### Crystals that contain molybdenum: selection by Debye temperature

Calculations with PET-OMAD-S in UPET 0.3.1 are made for one candidate after another, to find which of 11 crystals that contain molybdenum has a Debye temperature of 547.83 K within 10.00 K.

The mean nearest-neighbour distance of every candidate is known from previous calculations and is tabulated as follows.

```
candidate   structure  mean nearest-neighbour distance (Å)
AlMoN2           P3m1                               1.8982
GaMo6Bi          Pm-3                               2.5210
Ni8WMo           P4/m                               2.5038
NbMo2CN2         P3m1                               2.1637
W2MoS3O6         Cmmm                               2.0069
TaW6Mo           P2/m                               2.7227
W3Mo            Fm-3m                               2.7271
TiMoN2         P4/mmm                               2.1227
HfMoN2          P-3m1                               2.2116
TiMo             Cmmm                               2.6534
TiTa2MoSi4       Pmm2                               2.5994
```

Previous calculations on crystals that contain molybdenum show a tendency for the Debye temperature to be lower when the mean nearest-neighbour distance is larger, and this informs the selection.

Starting with Ni8WMo, the result is 436.55 K. As the value is below the target, NbMo2CN2 is tried next, having a smaller mean nearest-neighbour distance (2.1637 Å). It yields 668.38 K. Since the result is too high, HfMoN2 is chosen next for its larger mean nearest-neighbour distance of 2.2116 Å. The result is 543.67 K. This lies within the tolerance of the target, and the crystal is the one looked for. The search ends after three runs.